The biaxial strain in the (001) plane that brings the density of VMo3C2 (Pc) to 8.589 g/cm³ ± 0.020 g/cm³ is sought, using PBEsol in VASP 6.6.1. Runs are possible only at -2, -1, 0, +1 and +2 %.

Starting at 0 % gives 8.492 g/cm³. Stretching a crystal usually lowers its density. As the value is too low, -2 % is the next setting to try. It gives 8.690 g/cm³.

A linear estimate from the last two runs puts the target at about -1.0 %. The run at -1 %, the closest setting, gives 8.590 g/cm³. That meets the target within the tolerance. The search stops here after three runs.